**Adjusting pressure to reach a target band gap in MoS2 (P6_3/mmc)**

The aim is to find the pressure at which the band gap of MoS2 (P6_3/mmc) reaches 1.21 eV, within 0.02 eV, using GLLB-SC calculations in GPAW 26.7.0. The crystal structures used here had been relaxed beforehand with rev-vdW-DF2. For now, the runs are limited to the settings 0, 1.5, 3 and 4.5 GPa.

The first run, at 0 GPa, gives 1.40 eV. Starting from an end setting gave a result that is too high. The search therefore proceeds in the one direction left open, to 1.5 GPa, where the result is 1.22 eV. That is close enough to 1.21 eV, and the search stops after two runs.